For Cu3AuSn4 (P-6m2) I looked for the shear strain between [1-100] and [0001] that gives a mean nearest-neighbour distance of 2.5804 Å, accepting a deviation of up to 0.0010 Å. The calculations were done with PET-OMAD-S in UPET 0.3.1. My runs are limited to 0, +1.8, +3.6 and +5.4 %.

The first run, at +3.6 %, gives 2.5880 Å. This is above the target, but one run alone does not show the trend. The second run, at +5.4 %, gives 2.5800 Å. That meets the target within tolerance. I ended the search after two runs.